**Matching a target surface energy within a set of films with (001) faces that contain oxygen**

Which of 13 films with (001) faces that contain oxygen has a surface energy of 2.44 J/m², within 0.07 J/m²? Candidates were calculated one after another with rigid-ion Morse in LAMMPS. The mean nearest-neighbour distance of each candidate, known from earlier calculations, is listed in the following table.

| candidate | crystal structure | film | mean nearest-neighbour distance (Å) |
|---|---|---|---|
| Ti2GeSnO8(001) | Immm | 9.8 Å | 1.881 |
| LiScO2(001) | P4_12_12 | 9.9 Å | 1.982 |
| MgSiO3(001) | Pnma | 4.8 Å | 1.777 |
| SrZrO3(001) | Pnma | 8.6 Å | 2.152 |
| MgZnO2(001) | I4_1/amd | 10.6 Å | 2.083 |
| Al4GeO8(001) | C2/m | 22.7 Å | 1.753 |
| ZrSnO4(001) | I4_1/amd | 5.2 Å | 1.946 |
| TiO2(001) | P4_2/mnm | 4.4 Å | 1.810 |
| SrO(001) | rock salt | 15.4 Å | 2.573 |
| MgZn2O3(001) | Immm | 4.5 Å | 2.052 |
| BaO(001) | rock salt | 5.5 Å | 2.751 |
| LiFeO2(001) | I4_1/amd | 6.1 Å | 1.998 |
| MgO(001) | rock salt | 17.0 Å | 2.117 |

The choice of the next candidate was based on earlier results for films with (001) faces that contain oxygen, in which a larger mean nearest-neighbour distance mostly accompanies a lower surface energy.

For BaO(001), the first candidate, the calculated surface energy is 0.58 J/m².

The result falls short of the target. Moving to a smaller mean nearest-neighbour distance, we calculated MgZn2O3(001) (2.052 Å) and obtained 2.02 J/m².

From the last two results, a straight line meets the target at a mean nearest-neighbour distance of roughly 1.848 Å. Among those left, Ti2GeSnO8(001) is nearest with 1.881 Å, and its result is 1.76 J/m².

For Ti2GeSnO8(001), the value departs from the target despite the rule of thumb, showing that the mean nearest-neighbour distance is not all that matters. We proceeded with the search. With the value below the target, we turned to Al4GeO8(001), whose mean nearest-neighbour distance is smaller at 1.753 Å, giving 2.42 J/m².

Since its value matches the target of 2.44 J/m² within the tolerance, this crystal is the one that was looked for.